# Search for a target density among crystals that contain niobium

Among 11 crystals that contain niobium, a crystal is sought whose density equals 8.39 g/cm³, within 0.10 g/cm³. Each candidate is calculated in turn with PBE in the unnamed plane-wave code. Listed below is the mean atomic mass of each candidate, known before the search.

| candidate | structure | mean atomic mass (u) |
|---|---|---|
| NbAs | I4_1md | 83.91 |
| Zr3Nb2N5 | R-3m | 52.95 |
| NbAlPb2O6 | I4mm | 63.03 |
| TiTaNbCo9 | Amm2 | 71.01 |
| TiNbMo2O8 | C2/m | 38.39 |
| HfNbV2O8 | P2 | 41.77 |
| Nb3SiC2N2 | P-6m2 | 44.85 |
| TiNb2VO8 | Immm | 34.38 |
| ZrHf2NbO8 | R3m | 55.76 |
| Ti2NbAlC2 | P3m1 | 39.94 |
| TiNbInC | P-6m2 | 66.90 |

Earlier results for crystals that contain niobium show that those with a higher mean atomic mass mostly have a higher density, and this guides the choice. As a starting point, Ti2NbAlC2 is calculated, giving a density of 5.09 g/cm³. Because the last result is too low, TiTaNbCo9 is chosen next for its higher mean atomic mass, 71.01 u. It yields 9.85 g/cm³. From a straight line through the two latest points, a mean atomic mass of about 61.48 u is expected to meet the target. Next comes NbAlPb2O6, whose mean atomic mass of 63.03 u is the closest available, with a result of 8.45 g/cm³. That crystal meets the target of 8.39 g/cm³, and the search stops here.